**Selecting one of the crystals of space group Fm-3m that contain oxygen by its minimum direct gap**

We looked for a crystal with a minimum direct gap of 0.67 eV, within 0.10 eV, among 8 crystals of space group Fm-3m that contain oxygen. Each candidate was calculated in turn with PBEsol in CP2K 2026.2. The formation energy of each candidate was known from earlier calculations and is listed in the following table.

| candidate | formation energy (eV/atom) |
|---|---|
| Sr2HfTiO6 | -3.379 |
| SrTi2PbO6 | -2.842 |
| Ba2CaMoO6 | -2.794 |
| Ba2TaInO6 | -2.816 |
| Mg2HfTiO6 | -2.681 |
| Mg2ZrSnO6 | -2.015 |
| Sr2ZrSnO6 | -2.767 |
| Ba2NaBrO6 | -1.519 |

For crystals of space group Fm-3m that contain oxygen, earlier work had found that the minimum direct gap tended to be smaller when the formation energy was higher. This served as a guide in choosing candidates.

The search began with Ba2CaMoO6, which gave 2.19 eV.

Too high a value led to Mg2ZrSnO6, whose formation energy of -2.015 eV/atom was higher. The calculation gave 0.73 eV.

This crystal was therefore the one sought, and the search ended after two runs.